The question here is which share of Zn replaced by Cd sets the lattice parameter a of ZnTe (zinc blende) to 6.13 Å, within 0.02 Å, and we answer it with bond-order calculations in LAMMPS 22 Jul 2025. Only the settings 0, 25, 50, 75 and 100 % are open to calculation.

We start at 100 % and obtain 6.48 Å.

A first result above the target at the outermost setting leaves only one direction open. The search therefore turns to 50 % and finds 6.26 Å.

A straight line through the two latest results crosses the target near 20 %. We therefore calculate at 25 %, the nearest setting, and get 6.14 Å.

With this value inside the tolerance, no further run is needed.

The following table summarises all of these runs in the sequence in which they are carried out.

| share replaced (%) | a (Å) |
|---|---|
| 100 | 6.48 |
| 50 | 6.26 |
| 25 | 6.14 |